**Crystals of three elements: screening for a given minimum direct gap**

This page records a search among 13 crystals of three elements for a minimum direct gap of 2.352 eV (tolerance 0.100 eV). Calculations were done one by one with HSE06@PBE in GPAW 26.7.0. All structures come from an earlier relaxation with PBEsol.

The table below lists the mean atomic mass of each candidate, which was already known.

| candidate | mean atomic mass (u) |
|---|---|
| MgCd4O5 (I-4) | 55.39 |
| YGa5N6 (Cm) | 43.46 |
| SiGe5P8 (Cc) | 45.64 |
| AlGaO3 (Pmn2_1) | 28.94 |
| Mg5ZnO6 (Cm) | 23.57 |
| Ga3AlAs4 (Pmm2) | 66.98 |
| LiMgP (half-Heusler) | 20.74 |
| KLaO2 (R-3m) | 52.50 |
| MgGeP2 (Pna2_1) | 39.72 |
| GeSiC2 (P-4m2) | 31.18 |
| SiSn3O8 (P2/m) | 42.68 |
| Si2As2O (Cmc2_1) | 44.40 |
| MgSiAs2 (Pna2_1) | 50.56 |

In earlier results for crystals of three elements, the minimum direct gap is mostly smaller when the mean atomic mass is higher. This trend guides the choice.

The first candidate is Mg5ZnO6, and its minimum direct gap comes out as 4.651 eV. That is too high, so next is a crystal with a higher mean atomic mass: SiGe5P8, with 45.64 u. It gives 0.423 eV. From a linear estimate over the last two runs, the mean atomic mass should be about 35.57 u. The closest remaining candidate is MgGeP2 at 39.72 u, which gives 2.353 eV. This crystal is the match, and the search is finished after three runs.